Search over share of Sb replaced by As for a target Poisson's ratio of GaSb (zinc blende)

The aim is a Poisson's ratio of 0.241 for GaSb (zinc blende), within 0.001, and the share of Sb replaced by As needed for it is determined by calculation (PET-MAD-S 1.6, UPET). The runs are limited to 0, 25, 50, 75 and 100 %, and no other settings can be calculated.

A first run was made at 25 %, giving 0.247.

This value is too high, and from a single run the direction of the correction cannot be told, so a second run was made at 0 %. It gave 0.254.

A linear estimate from the last two runs places the target near 46 %. The closest available setting is 50 %, where 0.242 was obtained.

The result lies within the tolerance of the target, and no further runs are made. In total, three runs were required.

The runs reported so far are collected in the following table, in the order in which they were made.

| share replaced (%) | Poisson's ratio |
|---|---|
| 25 | 0.247 |
| 0 | 0.254 |
| 50 | 0.242 |